Here the question is at which pressure the lattice parameter a of Ba2LaTaO6 (C2/m) comes to 10.380 Å (within 0.010 Å). Calculations with r2SCAN+D3(BJ)+SOC in the unnamed code provide the answer. Runs are available at 0, 2.5, 5 and 10 GPa and at no other settings.

A first run at 0 GPa returns 10.500 Å.

The value so far is too high. Since pressure usually shortens the lattice parameters, the next run moved to 2.5 GPa, which gave 10.435 Å.

A straight line through the last two runs reaches the target at about 4.6 GPa. The nearest available setting is 5 GPa, which gives 10.376 Å.

That result lies within the tolerance, and no further runs were needed. The search took three runs in total.